**In search of the right biaxial strain in its plane: the mean nearest-neighbour distance of Pt2Se3S (single layer)**

My question here is simple: what biaxial strain in its plane brings the mean nearest-neighbour distance of Pt2Se3S (single layer) to 2.4465 Å, give or take 0.0010 Å? To find out, I ran PET-OMAD-S calculations in UPET. The settings available to me were limited to -2, -1, 0, +1 and +2 %.

At 0 %, the result is 2.4401 Å. So far the value was too low. It is well established that stretching a crystal usually moves its atoms apart, so the next setting to try was +2 %, and it gave 2.4541 Å. A straight line through the last two runs reaches the target at about +0.9 %. The nearest setting available is +1 %, and it gives 2.4468 Å. This is within the tolerance, so the search is over.